Which of 14 crystals of space group P-3m1 has a band gap of 1.589 eV, within 0.070 eV? The band gap is calculated with LDA in FLEUR for one candidate at a time. Geometry relaxation was done separately, with r2SCAN+D3(BJ).

Candidates and their known mean atomic mass:

```
candidate  mean atomic mass (u)
BSe                          45
ZrSn3S8                      59
GeSn3Se8                     88
BTe                          69
As4SeS                       68
VSn3Se8                      87
PtTeSe                      134
BeSe                         44
Mo2Se3S                      77
Sn3Se4S2                     82
MoSeS                        69
NbPtS4                       69
BS                           21
ZrNb3S8                      52
```

Among crystals of space group P-3m1, a higher mean atomic mass mostly goes with a smaller band gap, according to earlier results. The search uses this. The first candidate is MoSeS, with a band gap of 0.577 eV. The value is too low. BeSe, with a lower mean atomic mass of 44 u, comes next and gives 2.798 eV. From a straight line through the last two points, the target corresponds to a mean atomic mass of about 58 u. ZrSn3S8, at 59 u, comes nearest among those left and yields 0.480 eV. A straight line through the last two results puts the target at a mean atomic mass of about 52 u. Nearest among those left: ZrNb3S8 (52 u), giving 0.000 eV. For ZrNb3S8 the result moved the wrong way. This shows that mean atomic mass alone does not determine the outcome. The search continues. Since the value lies below the target, BSe is chosen for its lower mean atomic mass of 45 u. Its result is 1.629 eV. With a target of 1.589 eV, this crystal meets the criterion, and no further crystals are needed.